### Finding the pressure that gives Al3InAs4 (P2/m) a target mean nearest-neighbour distance

For Al3InAs4 (P2/m), we look for the pressure that gives a mean nearest-neighbour distance of 2.583 Å within 0.003 Å, using r2SCAN calculations in VASP. The setup permits runs at 0, 2.5, 5 and 7.5 GPa. No intermediate or further settings enter the calculation.

At 0 GPa, the first calculation yields 2.626 Å. The current value is too high. Since pressure usually brings the atoms closer together, the search moves to 5 GPa, which gives 2.583 Å. The value falls within the tolerance. We stop the search.